### Search among crystals of space group R3m for a given mean nearest-neighbour distance

Of 11 crystals of space group R3m, one is sought whose mean nearest-neighbour distance comes to 1.900 Å, within 0.040 Å. Each candidate is calculated in turn with MACE-MPA-0 in MACE.

For each candidate, the mean atomic mass is already available:

```
candidate      mean atomic mass (u)
Lu4CoNiPt2Sb4                   141
Si3Sn                            51
GeSiC2                           31
Ba4GeTe4Se                      121
SrZnTeSe                         90
Mn2SbAsO6                        40
Ga3Sb4As7                        87
TiW2Si2C5                        53
LuYBiP                          126
AlGa2In2As5                      77
SrZrHfPbO6                       66
```

The search is guided by a trend seen in earlier results for crystals of space group R3m: where the mean atomic mass is higher, the mean nearest-neighbour distance is mostly larger as well.

The first candidate is AlGa2In2As5, with a mean nearest-neighbour distance of 2.518 Å. Since the value lies above the target, GeSiC2 is chosen next for its lower mean atomic mass of 31 u. It yields 1.780 Å. A straight line through the two latest results gives about 38 u for the mean atomic mass. The nearest candidate left, Mn2SbAsO6 at 40 u, gives 1.942 Å. After three runs, no crystal has been found. The results and the guiding rule place the mean atomic mass of the wanted crystal between 31 u and 40 u. None of the remaining candidates has a mean atomic mass in this interval. The nearest value, 1.942 Å, belongs to Mn2SbAsO6.